Which share of Bi replaced by Sb gives CuBiS2 (Pnma) a lattice parameter b of 3.8514 Å, within 0.0060 Å? Each run is an r2SCAN calculation in the unnamed plane-wave code. The available settings are 0, 25, 50, 75 and 100 %, and no runs can be made at other values.

Starting at 75 %, the result is 3.8206 Å. This is too low, but one point gives no direction. Trying 50 %, which gives 3.8495 Å. That lies close enough to the target of 3.8514 Å, and the search stops here after two runs.